We search for the biaxial strain in the (001) plane that brings the minimum direct gap of ZrHfTi2O8 (P-1) to 2.070 eV ± 0.006 eV. All runs use PBE in VASP 6.6.1. Calculations can be done at -2, -1, 0, +1 and +2 % only.

First run: -1 %, giving 2.094 eV. This lies above the target. A second setting, +1 %, is tried to find the direction. The result is 2.156 eV. From a straight line through the last two points, the target lies at about -1.8 %. The run at -2 % gives 2.073 eV. This is within the tolerance, so the search ends.

Runs, in the order they were made:

| strain (%) | minimum direct gap (eV) |
|---|---|
| -1 | 2.094 |
| 1 | 2.156 |
| -2 | 2.073 |